This search covers 8 crystals of space group Pm, and the aim is an effective hole mass of 0.28 mₑ within 0.04 mₑ. Candidates are calculated one by one with r2SCAN in VASP. Relaxation of the crystal structures had been done beforehand with r2SCAN+rVV10. Earlier calculations give the band gap of each candidate, as listed below.

```
candidate   band gap (eV)
W2TeSe2S            0.910
W4TeSe4S3           1.053
Ge3PbTe4            0.301
Ge3PbS4             1.083
Mg2ZnGe3O6          1.387
SrPb3O4             2.224
Ge3PbSe4            0.945
Ge3SnTeSe3          0.754
```

Among crystals of space group Pm, a larger band gap has mostly gone with a larger effective hole mass in earlier results. The choice of candidates follows this trend. Starting with W2TeSe2S, the calculation gives 0.89 mₑ. This is too high, so a crystal with a smaller band gap is next: Ge3PbTe4, with 0.301 eV. It gives 0.22 mₑ. Since the result is below the target, the next candidate has a larger band gap. The choice is Ge3SnTeSe3 (0.754 eV), which gives 0.39 mₑ. No remaining candidate has a band gap between 0.301 eV and 0.754 eV, which is where the results so far and the guiding rule put the wanted crystal. The search therefore ends without finding it. The nearest value was 0.22 mₑ, obtained for Ge3PbTe4.